Target: a band gap of 3.683 eV, within 0.070 eV, among 9 crystals that contain sulfur. Each candidate is calculated in turn with PBEsol0 in PySCF. The geometries used here come from an earlier relaxation with r2SCAN+D3(BJ).

Each candidate's mean atomic mass is known from the start. The values are as follows.

<table>
<tr><th>candidate</th><th>structure</th><th>mean atomic mass (u)</th></tr>
<tr><td>GeS2</td><td>Ibam</td><td>45.6</td></tr>
<tr><td>WSnS4</td><td>P-6m2</td><td>71.8</td></tr>
<tr><td>SnS2</td><td>Ibam</td><td>60.9</td></tr>
<tr><td>WMoS4</td><td>P-6m2</td><td>68.0</td></tr>
<tr><td>HfS2</td><td>CdI2 type</td><td>80.9</td></tr>
<tr><td>SnS2</td><td>CdI2 type</td><td>60.9</td></tr>
<tr><td>BS</td><td>P-3m1</td><td>21.4</td></tr>
<tr><td>SiS2</td><td>Ibam</td><td>30.7</td></tr>
<tr><td>Bi2S3</td><td>R-3m</td><td>102.8</td></tr>
</table>

Among crystals that contain sulfur, a higher mean atomic mass has mostly gone with a smaller band gap in earlier results. The choice is guided by this.

First candidate: HfS2. Result: 2.527 eV. The value lies below the target. A lower mean atomic mass is therefore sought, and SnS2 (Ibam), at 60.9 u, gives 3.667 eV. This crystal is the one sought, and the search ends.